The question for Al3B5N8 (Amm2) is at which pressure its density reaches 2.56 g/cm³, within 0.02 g/cm³. We are answering it with r2SCAN+D3(BJ) calculations in VASP 6.6.1. Only 0, 2, 4 and 6 GPa are open to us as settings for the runs.

The first run, at 0 GPa, gives 2.36 g/cm³.

Our current value is too low, and pressure raises the density. That tells us which side to search, so the next setting was 4 GPa, giving 2.60 g/cm³.

The target lies between the results at 0 GPa and 4 GPa, so we went to 2 GPa, in between. It gives 2.50 g/cm³.

We have run out of settings to try. 2 GPa and 4 GPa sit next to each other and their results straddle 2.56 g/cm³, but neither is close enough. The better of the two is 4 GPa, giving 2.60 g/cm³. A linear estimate places the target near 3.2 GPa.